Calculations with PBEsol in GPAW 26.7.0 were used to find which of 11 crystals that contain rhenium has a formation energy of -0.22 eV/atom, within 0.04 eV/atom. We calculated one candidate at a time. Earlier calculations provide the mean nearest-neighbour distance for every candidate. These values are given in the following table.

```
candidate  structure  mean nearest-neighbour distance (Å)
Ba3ReH7     P6_3/mmc                                 2.10
GaAuRe2       P4/mmm                                 2.64
Co2ReSi      Heusler                                 2.48
ZrReSi         P-62m                                 2.58
ReW3            Immm                                 2.70
ReW3            R-3m                                 2.71
AlRe3          Fm-3m                                 2.65
V2AlRe       Heusler                                 2.61
AlRe2         I4/mmm                                 2.63
LaRe2SiC        Cmcm                                 2.23
SrReTeO6        P312                                 2.02
```

Earlier results for crystals that contain rhenium show that those with a larger mean nearest-neighbour distance mostly have a higher formation energy. This trend guides the choice of candidates.

The first candidate was ReW3 (Immm), with a formation energy of 0.05 eV/atom.

To lower the result, the next candidate needed a smaller mean nearest-neighbour distance. ZrReSi, with 2.58 Å, gave -0.82 eV/atom.

The last two results define a straight line that reaches the target at a mean nearest-neighbour distance of about 2.66 Å. The nearest remaining candidate, AlRe3 with 2.65 Å, gave 0.03 eV/atom.

From the last two results, a linear estimate puts the target at a mean nearest-neighbour distance of roughly 2.63 Å. Among those left, AlRe2 is nearest with 2.63 Å. It yielded -0.24 eV/atom.

The target was reached with AlRe2, at -0.24 eV/atom.